Screening crystals of three elements for a target band gap

Among 8 crystals of three elements, a crystal with a band gap of 4.71 eV, within 0.20 eV, was sought. Candidates were calculated one after another using LDA in the unnamed plane-wave code.

Values of mean atomic mass, available in advance for all candidates, are listed here.

| candidate | mean atomic mass (u) |
|---|---|
| AgNO3 (R3m) | 34 |
| Sr2MgAl3 (P6_3/mmc) | 47 |
| TaO2F (P4_2/mmc) | 58 |
| AgInTe2 (chalcopyrite) | 119 |
| Mg2ZnO3 (P-3m1) | 27 |
| CaZn2Sb2 (P-3m1) | 83 |
| MgO2H2 (P-3m1) | 12 |
| LaOF (P4/nmm) | 58 |

Among crystals of three elements, a higher mean atomic mass had mostly gone with a smaller band gap in earlier results, and the choice was guided by this.

The first candidate was Mg2ZnO3, with a band gap of 3.37 eV. To bring the value up toward the target, MgO2H2 was taken next for its lower mean atomic mass of 12 u. The result was 4.66 eV. This crystal met the tolerance, and the search ended with it. In total, two runs were made.